This search finds the biaxial strain in the (0001) plane that gives CdPtF6 (R-3) a minimum direct gap of 2.255 eV, within 0.006 eV. Each run is a PBEsol calculation in the unnamed code. The accessible settings are limited to -2.4, -1.2, 0, +1.2 and +2.4 %.

The search starts at 0 %, which gives 2.198 eV.

Below the target, and with one run the way to go is unclear. The run at -2.4 % gives 2.253 eV. This matches the target within the tolerance. The search ends here, after two runs.